Searching crystals that contain zinc for a given band gap

The band gap is to be 1.1 eV, within 0.1 eV, for one of 15 crystals that contain zinc. Candidates are calculated singly with r2SCAN, using Quantum ESPRESSO 7.5. The crystal structures had previously been relaxed with PBEsol. The candidates are listed below with their mean atomic mass, which is known beforehand.

```
candidate           mean atomic mass (u)
MgZn2CdO4 (Amm2)                      41
ZnS (rock salt)                       49
MgZnSi2N4 (P3m1)                      25
NaZnP (P4/nmm)                        40
CaZn2Cd3S6 (P3m1)                     58
ZnCdO2 (P3m1)                         52
Mn6ZnAgN2 (P4/mmm)                    53
ZnCuO2 (P4/mmm)                       40
Mg3ZnO4 (Cmmm)                        25
Ti3TaZn2Si2 (Cmcm)                    64
K2ZnC2O6 (R-3m)                       24
MgZn2CdO4 (P3m1)                      41
MgZnO2 (Cm)                           30
ZnBe2CdO4 (Pm)                        32
TiZn (CsCl type)                      57
```

Earlier results suggest that, for crystals that contain zinc, a higher mean atomic mass usually comes with a smaller band gap, so we choose accordingly.

Candidate 1 is K2ZnC2O6, with a band gap of 3.7 eV.

Too high, so ZnCdO2 is tried next, with its higher mean atomic mass of 52 u. Result: 0.4 eV.

From the last two results, a straight line places the target at about 46 u in mean atomic mass. We take ZnS (49 u) and obtain 0.2 eV.

For ZnS the value moved the wrong way, so the mean atomic mass is clearly not the only factor. The search carries on. Since the value falls short of the target, we choose a lower mean atomic mass: NaZnP (40 u), which gives 1.3 eV.

Above target, so the next candidate has a higher mean atomic mass. This is MgZn2CdO4 (Amm2), at 41 u, giving 1.1 eV.

Result: MgZn2CdO4 (Amm2) gives 1.1 eV, which meets the target. Five runs were needed in all.